**Which strain along [11-20] under uniaxial stress gives SiGe7 (P3m1) the mean nearest-neighbour distance we want?**

At which strain along [11-20] under uniaxial stress does the mean nearest-neighbour distance of SiGe7 (P3m1) reach 2.436 Å, within 0.001 Å? I answer this with PBEsol calculations in GPAW 26.7.0. You can choose among -2.25, -1.5, -0.75 and 0 %, since these are the settings at which runs can be done.

I begin with 0 %, which yields 2.440 Å. The value so far is too high. Since stretching a crystal usually moves its atoms apart, I know which side to search on, and I try −0.75 % next. It gives 2.435 Å.

Close enough: the search finishes here, after two runs in total. By interpolation between runs, the setting for exactly 2.436 Å is about −0.600 %.